This exercise finds the biaxial strain in the (0001) plane giving La2PN (R-3m) a density of 6.05 g/cm³, within 0.01 g/cm³. All runs are PET-OMAD-S calculations in UPET. Only the settings -1, -0.5, 0, +0.5 and +1 % are available for runs.

We start at 0 % and obtain 6.02 g/cm³.

So far the result is too low. We know that stretching a crystal usually lowers its density. This points to -0.5 % as the next setting, which gives 6.05 g/cm³.

The result lies within the tolerance, and the target of 6.05 g/cm³ is met after two runs.